This section determines the biaxial strain in the (001) plane for which the minimum direct gap of GeO2 (rutile) is 3.048 eV within 0.020 eV. All runs use HSE06@PBE in GPAW. The crystal structures had been relaxed with PBE before these calculations. Runs are available at -3, -2, -1 and 0 % and at no intermediate or further settings.

The first calculation is done at -3 % and gives 3.291 eV. With the first run at the edge of the range giving too high a value, the search could only move in one direction. -2 % was therefore used next and gave 3.164 eV. A linear estimate from the last two results gives about -1.1 %. The closest setting that can be used is -1 %, and it gives 3.051 eV. This is within the tolerance, so the search ends after three runs.